The aim is to find the share of As replaced by Sb at which InAs (zinc blende) has an entropy at 298 K of 42.49 J/(K·mol of atoms) to within 0.20 J/(K·mol of atoms). Each run is a PET-OMAD-S calculation in UPET. Runs are restricted to 0, 25, 50, 75 and 100 %, with no intermediate settings possible.

The first run, at 50 %, gives 41.86 J/(K·mol of atoms).

The value is too low, but a single point gives no direction. At 25 % the result is 40.58 J/(K·mol of atoms).

The change was in the wrong direction. A run at 75 %, on the opposite side, yields 43.02 J/(K·mol of atoms).

No setting meets the target. Adjacent settings 50 % and 75 % give results on either side of 42.49 J/(K·mol of atoms), neither within the tolerance. With 43.02 J/(K·mol of atoms), 75 % is the closer of the two. A linear estimate between them places the target at about 64 %.